This section finds the strain along [010] under uniaxial stress at which WMoC2 (Pmm2) has a density of 12.14 g/cm³, within 0.01 g/cm³. The runs use PBE in VASP. The calculations cover only the settings -1.6, -0.8, 0, +0.8 and +1.6 %.

Starting at -1.6 %, the value is 12.19 g/cm³. The result so far is too high. Since stretching a crystal usually lowers its density, the next setting is -0.8 %. It gives 12.13 g/cm³. With this, the target is reached. Two runs were needed in total.